Which of the 11 films with (001) faces that contain aluminium has a surface energy of 0.911 J/m², within 0.030 J/m²? We calculate the surface energy of one candidate after another with PET-MAD-S 1.6 in UPET. We begin from the mean nearest-neighbour distances obtained in earlier calculations, shown for each candidate in the table that follows.

```
candidate      crystal structure    film  mean nearest-neighbour distance (Å)
Zn2Al3(001)                 Immm  21.2 Å                                 2.76
Al2Cu(001)                  Immm   8.3 Å                                 2.63
AlPO4(001)                  P2_1  13.5 Å                                 1.56
Y2Al3As2(001)               C2/m   7.0 Å                                 2.75
AlIn6(001)                  C2/m   9.4 Å                                 3.08
Al3Ru2(001)               I4/mmm  21.5 Å                                 2.53
MgAl(001)                  Fd-3m  10.6 Å                                 2.88
AlCu3(001)                  Pmmn   4.6 Å                                 2.49
Al5Cu(001)                  P2/m  13.3 Å                                 2.69
AlAg8(001)                I4/mmm   4.1 Å                                 2.78
AlPt(001)                  P2_13   9.8 Å                                 2.55
```

Since earlier results for films with (001) faces that contain aluminium show that a larger mean nearest-neighbour distance mostly comes with a lower surface energy, we choose the next candidate with this in mind.

Beginning with Al2Cu(001), we find a surface energy of 1.139 J/m². The result is too high, so we pick MgAl(001), which has a larger mean nearest-neighbour distance of 2.88 Å. Its calculation gives 0.900 J/m². The search is thus finished after two runs, since this crystal is the one we set out to find.